We used CP2K 2026.2 with PBE to work out which pressure gave ScRu (CsCl type) a density of 7.689 g/cm³, allowing 0.040 g/cm³ either way. Only the settings 0, 4, 8, 12 and 16 GPa are admissible for the calculations.

At 0 GPa, the starting point, the calculation gave 7.298 g/cm³.

Since pressure raises the density, and our value was too low, we went to 8 GPa next. It came out at 7.680 g/cm³. This result was close enough to the target of 7.689 g/cm³, and the search ended after two runs.